### Which biaxial strain in the (001) plane yields the wanted volume per atom for HgZnTe2 (P-4m2)

Runs with Stillinger-Weber in LAMMPS search for the biaxial strain in the (001) plane that brings the volume per atom of HgZnTe2 (P-4m2) to 30.918 Å³, within 0.020 Å³. Runs are possible only at 0, +0.5, +1 and +1.5 %.

Starting at +0.5 % yields 31.050 Å³.

So far the result is too high, and stretching a crystal usually gives it more volume. That points to 0 %, which gives 30.919 Å³.

Here the search ends, since the result is within the tolerance.